At which biaxial strain in the (001) plane does the density of K2BrCl (P4/mmm) come to 2.408 g/cm³, within 0.007 g/cm³? I tried to answer this with r2SCAN+rVV10 calculations in the unnamed code. Only the following settings could be computed: -1, 0, +1 and +2 %.

My first run, at 0 %, gives 2.453 g/cm³. So far the value was too high. It is well established that stretching a crystal usually lowers its density, so the next setting to try was +2 %, and it gave 2.367 g/cm³. By a straight line through the last two points, the target should lie around +1.0 %. At +1 %, the nearest setting, the result is 2.409 g/cm³. So +1 % does it, giving 2.409 g/cm³. The search needed three runs.